We ask which of 8 sheets that contain selenium has an electron affinity of 3.86 eV, within 0.05 eV. The electron affinity is calculated with rVV10 in Quantum ESPRESSO 7.5, one candidate at a time.

For each candidate, the table below lists the band gap obtained in earlier calculations.

| candidate | form | band gap (eV) |
|---|---|---|
| HfSe2 | single layer | 0.674 |
| WSe2 | 2 layers | 1.279 |
| MoSe2 | 4 layers | 0.884 |
| PbAs2Te2Se2 | 2 layers | 0.419 |
| PtGeSe2S2 | single layer | 1.101 |
| Ge2SeS | single layer | 1.424 |
| GeSe | 3 layers | 0.997 |
| Sc2TeSe2 | 2 layers | 0.976 |

Earlier results for sheets that contain selenium show that those with a larger band gap mostly have a smaller electron affinity. This trend guides the choice among the candidates.

For Sc2TeSe2, the first candidate, the calculated electron affinity is 4.77 eV.

This is too high, so a crystal with a larger band gap is chosen next: Ge2SeS, with a band gap of 1.424 eV. It gives 3.45 eV.

From a linear estimate based on the last two results, the target should lie at a band gap near 1.285 eV. The nearest remaining candidate, WSe2 at 1.279 eV, gives 3.84 eV.

That crystal meets the target within the tolerance, so the search concludes here, having taken three runs.